We determine the thickness of a film with (111) faces at which the band gap of Rb2S (antifluorite) reaches 2.23 eV to within 0.01 eV, using r2SCAN calculations in VASP. The settings considered here are limited to 4.5, 9, 13.6 and 18.1 Å.

A first run is performed at 18.1 Å and gives 2.25 eV. With the extreme setting yielding an excessive value in the first run, the remaining candidates all lie on a single side. The subsequent calculation at 13.6 Å returns 2.23 eV. As this matches 2.23 eV within the tolerance, the procedure is complete after two runs.